Biaxial strain in the (001) plane required for a given density of AlInAsP (Pmm2)

Calculations with PBE in GPAW 26.7.0 were used to establish at which biaxial strain in the (001) plane the density of AlInAsP (Pmm2) comes to 4.28 g/cm³, with a tolerance of 0.01 g/cm³. Runs can be carried out at -3, -1.5, 0, +1.5 and +3 % and at no other settings.

At 0 %, the first calculation yielded 4.15 g/cm³. Because stretching a crystal usually lowers its density, a result that is too low indicates on which side the next setting lies. -1.5 % was therefore run, giving 4.21 g/cm³. From a straight line through the last two points, the target is expected at approximately -3.3 %, so the nearest available setting, -3 %, was used next, giving 4.28 g/cm³. The required value of 4.28 g/cm³ is reproduced within the tolerance. No further settings were tried.